For NbCoAgRh (Pmmm), the biaxial strain in the (001) plane is sought at which the density comes to 10.30 g/cm³ within 0.01 g/cm³. The runs use PET-MAD-S 1.6 in UPET 0.3.1. Calculations are available only at the following settings: 0, +1, +2 and +3 %.

At 0 %, the first run yields 10.47 g/cm³.

The result is too high, and because stretching a crystal usually lowers its density, the next setting is +1 %. It yields 10.38 g/cm³.

A straight line through the last two runs reaches the target at about +1.9 %. The nearest available setting, +2 %, gives 10.30 g/cm³.

The result meets the target of 10.30 g/cm³ within the tolerance, so no further run is needed. The search took three runs.